The question here is which of 11 crystals of space group R3m has a maximum zone-centre phonon frequency without LO shift of 306.1 cm⁻¹, within 20.0 cm⁻¹. The maximum zone-centre phonon frequency without LO shift is calculated for one candidate at a time with PET-MAD-S 1.6 in UPET. Earlier calculations already provide the volume per atom for every candidate, and these values are collected in the following table.

```
candidate,volume per atom (Å³)
Sr2ZnPt,33.325
CuGeAsSe,21.884
ZnCdSe2,25.693
Ga2AsP,21.489
Re3MoTe4S4,21.561
Mg3ZnTe3Se,30.500
TiWBC,10.674
Ti2Si3C5,11.431
TlBiTeSe,32.961
ZrHf2PC,17.330
In5BiSb3P,33.633
```

Among crystals of space group R3m, earlier results show that those with a larger volume per atom mostly have a lower maximum zone-centre phonon frequency without LO shift. This guides the choice of the next candidate.

The search starts with Sr2ZnPt, and the calculation gives 180.1 cm⁻¹.

With the last result too low, Mg3ZnTe3Se is chosen next for its smaller volume per atom of 30.500 Å³. Its calculation gives 304.7 cm⁻¹.

With this value the crystal meets the requirement, and no further candidates need to be calculated.